### Films that contain phosphorus screened by ionisation energy

Which of 12 films that contain phosphorus has an ionisation energy of 4.22 eV, within 0.05 eV? Candidates are calculated one by one with PBE+D3(BJ) in GPAW 26.7.0. Before these calculations, all structures had been relaxed with PBEsol. Below, the band gap of each candidate, taken from earlier calculations.

```
candidate,crystal structure,film,band gap (eV)
AlGaSbP(11-20),P3m1,6.1 Å,0.43
InBP2(11-20),R3m,5.4 Å,0.20
GaIn2P3(100),I-4m2,6.1 Å,0.42
BP(10-10),wurtzite,13.8 Å,0.46
AlGa2As2P(11-20),P3m1,7.9 Å,1.09
In3As2P(11-20),P3m1,8.5 Å,1.11
Ga3SbAsP(11-20),P3m1,8.1 Å,0.92
AlInAsP(11-20),R3m,8.1 Å,1.33
Ga2InAs2P(100),Imm2,8.1 Å,1.07
GaAlP2(11-20),P3m1,3.8 Å,2.11
Sb2PClO(100),P4/nmm,7.8 Å,0.54
AlGa2P2N(11-20),P3m1,3.6 Å,2.25
```

The choice rests on earlier results for films that contain phosphorus. There, the ionisation energy is mostly higher where the band gap is larger. To begin, BP(10-10) was calculated. It gives 4.93 eV. The last result is above the target, so the search moves to a smaller band gap. GaIn2P3(100), with 0.42 eV, gives 5.16 eV. The result for GaIn2P3(100) moved away from the target, against the rule of thumb. Band gap is not all that counts. To bring the value down, the next candidate has a smaller band gap: InBP2(11-20) (0.20 eV). It returns 4.24 eV. That matches 4.22 eV within the tolerance, so this is the crystal.